This search covers 12 point defects in crystals that contain silicon. The target is a maximum gap near the Fermi level of 0.490 eV, within 0.100 eV. We run PBEsol in the unnamed code for one candidate at a time.

For each candidate, the distance to the site's neighbours is known from earlier work. Here are the values.

| candidate | crystal structure | defect | mean distance to neighbours (Å) |
|---|---|---|---|
| MgSiO3 | C2/c | 25% Sb | 2.012 |
| Ge2SiN4 | Pm | 12.5% O | 1.997 |
| SiGe | Cm | Bi-doped, cell of 36 atoms | 2.697 |
| HfSiO4 | P2_1 | B-doped, cell of 24 atoms | 1.460 |
| SiGeO4 | C222_1 | In-doped, cell of 24 atoms | 2.027 |
| CdSiAs2 | I-42d | Ga-doped, cell of 40 atoms | 2.524 |
| SiGe3O8 | C2/m | Al-doped, cell of 48 atoms | 1.887 |
| Mg2Si2AsP3 | C2 | 16.7% S | 2.438 |
| Si4SnC5 | Cm | Ga-doped, cell of 50 atoms | 2.036 |
| Si5GeN8 | I-4 | Bi-doped, cell of 56 atoms | 2.168 |
| CdAg2SiS4 | Pmn2_1 | Zn-doped, cell of 32 atoms | 2.354 |
| Si9Ge5 | R3m | Bi-doped, cell of 42 atoms | 2.687 |

Which candidate comes next? For point defects in crystals that contain silicon, earlier results help. A larger distance to the site's neighbours there mostly means a smaller maximum gap near the Fermi level.

We start with Bi-doped SiGe. Its maximum gap near the Fermi level comes out as 0.321 eV.

This falls short. We try Bi-doped Si9Ge5, with a smaller distance to the site's neighbours of 2.687 Å. It gives 0.281 eV.

With Bi-doped Si9Ge5, we are further from the target than before. The rule of thumb is not exact, and the distance to the site's neighbours is not the whole story. We continue. To raise the result, Ga-doped CdSiAs2, with a smaller distance to the site's neighbours of 2.524 Å, is calculated next: 0.448 eV.

This is the crystal we were looking for.